The task is to find which of 10 crystals of four elements has a bulk modulus of 82.82 GPa, to within 1.00 GPa. We work through the candidates one by one. The calculations use PET-MAD-S 1.6 in UPET 0.3.1. The following table gives the volume per atom of every candidate, taken from earlier calculations.

<table>
<tr><th>candidate</th><th>structure</th><th>volume per atom (Å³)</th></tr>
<tr><td>Be3CdSeS3</td><td>Amm2</td><td>17.76</td></tr>
<tr><td>AlGa3Sb2P2</td><td>P3m1</td><td>24.46</td></tr>
<tr><td>Mg2Cd2TeS3</td><td>Pm</td><td>26.34</td></tr>
<tr><td>Y2GaIn2As</td><td>Amm2</td><td>23.26</td></tr>
<tr><td>Cd2HgTeS2</td><td>P3m1</td><td>28.66</td></tr>
<tr><td>AlGa7Sb4As4</td><td>Pm</td><td>25.82</td></tr>
<tr><td>Sn6Te2SeS3</td><td>C2/m</td><td>27.84</td></tr>
<tr><td>MgCd2HgS4</td><td>Amm2</td><td>24.86</td></tr>
<tr><td>Mg2ZnCdSe4</td><td>Cm</td><td>25.95</td></tr>
<tr><td>ScVPb2O6</td><td>Amm2</td><td>13.65</td></tr>
</table>

I used a trend from earlier results for crystals of four elements. In these, a larger volume per atom mostly comes with a lower bulk modulus.

For Mg2ZnCdSe4, the first candidate, we get 50.59 GPa. Since the result is too low, we look for a smaller volume per atom. ScVPb2O6 has 13.65 Å³. Its result is 82.61 GPa. This is within the tolerance of the target. So this is the crystal we were looking for.